The aim was to find the biaxial strain in the (001) plane for which the mean nearest-neighbour distance of Si (diamond) equals 2.3312 Å to within 0.0020 Å. To this end, MEAM calculations were run with LAMMPS 22 Jul 2025. No runs can be carried out except at -2, -1, 0, +1 and +2 %.

The starting point was 0 %, for which 2.3500 Å was found. A value that is too high has been obtained up to this point. Since stretching a crystal usually moves its atoms apart, the setting −1 % is selected next, and the result is 2.3409 Å. A linear estimate from the two most recent runs gives about −2.1 %. Since −2 % is the nearest available setting, it was used. The result was 2.3322 Å. The target of 2.3312 Å is thus met within the tolerance, and the search is ended after three runs.